Choice of share of Si replaced by Sn for a required lattice parameter a in Si (diamond)

For Si (diamond), which share of Si replaced by Sn gives a lattice parameter a of 5.4473 Å within 0.0600 Å? Calculations with SevenNet-l3i5 in SevenNet 0.13.0 answer this. Results can be obtained only for 0, 37.5, 62.5, 75 and 100 %.

The first run is at 62.5 %. It gives 6.1845 Å. Too high. The direction is not yet known. A probe at 0 % gives 5.4667 Å. This is within the tolerance. The search ends after two runs.